**A target maximum atomic spin moment among films that contain chromium**

The aim is to find, among 14 films that contain chromium, a crystal whose maximum atomic spin moment is 3.171 μB within 0.080 μB. Each candidate is calculated in turn with PBEsol in GPAW. The following values of mean nearest-neighbour distance for the candidates come from earlier calculations.

| candidate | crystal structure | film | mean nearest-neighbour distance (Å) |
|---|---|---|---|
| HfTaCrN3(010) | Imm2 | 4.4 Å | 2.1036 |
| CrCdTeS(11-20) | P3m1 | 5.7 Å | 2.4303 |
| CrFeTeSe(11-20) | P3m1 | 5.8 Å | 2.3869 |
| TiCrSe2(11-20) | P-3m1 | 7.1 Å | 2.4828 |
| CrAlCo2(110) | Heusler | 4.0 Å | 2.2836 |
| VCr2O6(001) | P4_2/mnm | 4.3 Å | 1.8034 |
| Cr2AlB2(100) | Cmmm | 7.3 Å | 2.0010 |
| CrSi2(0001) | P6_222 | 4.2 Å | 2.4267 |
| NaCrS2(11-20) | P-3m1 | 5.3 Å | 2.3572 |
| CrO2(100) | P4_2/mnm | 8.8 Å | 1.8258 |
| Cr3Se4(001) | C2/m | 11.2 Å | 2.4354 |
| CrPbO4(010) | Cmmm | 10.1 Å | 1.9473 |
| CrCdTe2(010) | R3m | 6.7 Å | 2.6610 |
| CrCuSe2(11-20) | R3m | 7.4 Å | 2.3678 |

Earlier results for films that contain chromium link mean nearest-neighbour distance and maximum atomic spin moment: where the mean nearest-neighbour distance is larger, the maximum atomic spin moment is mostly larger. This rule guides the search.

Calculated first, HfTaCrN3(010) gives a maximum atomic spin moment of 2.274 μB. The value falls short, so the next candidate has a larger mean nearest-neighbour distance: CrCuSe2(11-20) (2.3678 Å), giving 2.920 μB. A linear estimate puts the target near a mean nearest-neighbour distance of 2.4705 Å, so TiCrSe2(11-20), the nearest remaining at 2.4828 Å, comes next. The result is 3.313 μB. By a straight line through the last two results, the target lies at a mean nearest-neighbour distance of roughly 2.4412 Å. Next is Cr3Se4(001) (2.4354 Å), with a result of 3.161 μB. This crystal meets the target within the tolerance, which ends the search.